Finding the pressure that gives BN (wurtzite) a chosen lattice parameter a

We look for the pressure at which BN (wurtzite) has a lattice parameter a of 2.5314 Å, within 0.0010 Å, using r2SCAN in VASP 6.6.1. Runs are possible only at the following settings: 0, 2.5, 5, 7.5 and 10 GPa.

Our first run is at 0 GPa. It yields 2.5466 Å. Because pressure usually shortens the lattice parameters, a value that is too high calls for 5 GPa next. This run gives 2.5359 Å. A straight line through the two latest results hits the target at about 7.1 GPa. The closest setting is 7.5 GPa, with a result of 2.5308 Å. The result lies within the tolerance, and the search is done after three runs.